Target formation energy: a search among crystals that contain germanium

This workflow searches 15 crystals that contain germanium for a formation energy of -1.97 eV/atom, accepting results within 0.10 eV/atom. Each candidate is calculated in turn with MACE-MPA-0 in MACE. The candidates and their mean nearest-neighbour distance, as found in earlier calculations, are as follows.

| candidate | structure | mean nearest-neighbour distance (Å) |
|---|---|---|
| NiPdGe2 | P2_1/m | 2.4183 |
| Pt8Si7Ge | Cm | 2.4333 |
| Ti3GeO8 | Pmmm | 1.9453 |
| Al2Co9Ge | P4/mmm | 2.5123 |
| Ge3Pb4C | Amm2 | 2.5322 |
| Mg2GeO4 | P-3m1 | 1.8718 |
| ZrGe2Sn | P-4m2 | 2.6768 |
| Zn2SiGeN4 | Pc | 1.8656 |
| Mo10Si3Ge3 | Fmm2 | 2.5251 |
| Si7GeSnC7 | P3m1 | 1.9470 |
| Ge4TeSe3 | R3m | 2.6880 |
| Ba2GeTeSe2S | Pm | 2.6344 |
| Si7Ge8Sn | Cm | 2.4226 |
| Hf2GeSnO8 | P-4m2 | 1.8592 |
| SrGeTeO6 | P312 | 2.0064 |

The choice of candidate is guided by earlier results for crystals that contain germanium: in these, the mean nearest-neighbour distance and formation energy mostly rise together, so a larger mean nearest-neighbour distance points to a higher formation energy.

1. For the first candidate, Mg2GeO4, the result is -2.43 eV/atom.
2. As the value falls short of the target, a crystal with a larger mean nearest-neighbour distance is chosen next. This is SrGeTeO6, at 2.0064 Å, and the result is -1.99 eV/atom.

As this falls within the tolerance, the search ends with this crystal after two runs.